## Finding a crystal with a set density among crystals that contain oxygen

Question: which of 13 crystals that contain oxygen reaches a density of 2.35 g/cm³, within 0.20 g/cm³? I compute candidates one by one using MS2 in VASP 6.6.1.

The table shows the mean atomic mass, which is known for all candidates.

```
candidate         structure  mean atomic mass (u)
GeSnO4                 Cmmm                  42.6
TaVO5                  P2/m                  44.6
ZrO                   P-62m                  53.6
LaCoO3                 R-3c                  49.2
BaMoO3     cubic perovskite                  56.3
ScGaO3                  R3c                  32.5
Y2O3                   R-3c                  45.2
ZrTi3O8               P-42m                  30.2
Ba2TaBiO6              Pmm2                  76.1
Si3SnO8                P3m1                  27.6
GeO2                 P6_222                  34.9
LaAlO3     cubic perovskite                  42.8
Sr2HfTiO6              C2/m                  49.8
```

I rely on a trend from earlier results for crystals that contain oxygen: those whose mean atomic mass is higher mostly have a density that is higher.

My first run is for Ba2TaBiO6. The density is 7.19 g/cm³.

Too high. I pick GeO2, with a lower mean atomic mass of 34.9 u, and get 3.43 g/cm³.

That is too high, so I turn to a crystal with a lower mean atomic mass: Si3SnO8, at 27.6 u. It gives 2.37 g/cm³.

The result is close enough to 2.35 g/cm³. I take this crystal as the answer.